I wanted to find, among 11 crystals of four elements, one with an elastic constant C33 of 435.92 GPa give or take 10.00 GPa. Each candidate was calculated in turn with SevenNet-l3i5 in SevenNet. Here is the volume per atom for each candidate, taken from earlier calculations:

| candidate | volume per atom (Å³) |
|---|---|
| NaLaZr2O6 (P4/mmm) | 14.38 |
| MgZn2HgTe4 (I-42m) | 32.53 |
| Sr2NbAsO6 (P4/mmm) | 13.62 |
| AlAgTeS (R3m) | 21.27 |
| MgHg3Se2S2 (R3m) | 27.94 |
| Zr10AlSi6Sn (P-31m) | 18.94 |
| Na3Ga2Tl3N6 (P-6) | 16.20 |
| LiZrSiAs (P4/nmm) | 17.08 |
| AlCo2Ag2Sb (P3m1) | 16.79 |
| MnFeW4B4 (P4/m) | 10.64 |
| Na4ZnTe2Cl2 (I4/mmm) | 27.70 |

For crystals of four elements, earlier results show that those with a larger volume per atom mostly have a lower elastic constant C33, so I used that to guide the choice.

First I calculated LiZrSiAs and got 125.15 GPa. To bring the value up, MnFeW4B4 is chosen for its smaller volume per atom (10.64 Å³). Result: 432.58 GPa. This crystal is the one I was searching for.